Finding the biaxial strain in the (001) plane that gives Cr2Tl (I4/mmm) a wanted density

At which biaxial strain in the (001) plane does the density of Cr2Tl (I4/mmm) reach 11.54 g/cm³, within 0.01 g/cm³? To answer this, calculations with r2SCAN in the unnamed code are run at several settings. A run is possible at each of -3, -1.5, 0, +1.5 and +3 %, and these are the only settings we can use.

The first run, at 0 %, gives 11.46 g/cm³. The result up to this point is too low. It is known that stretching a crystal usually lowers its density, so the setting has to be shifted accordingly, and with -3 % the calculation gives 11.57 g/cm³.

Drawing a straight line through the two latest results, we expect the target near -2.2 %. We therefore run at -1.5 %, the closest setting available, and obtain 11.54 g/cm³. The result is close enough to the target value of 11.54 g/cm³ to fall within the tolerance, and the search is complete after three runs.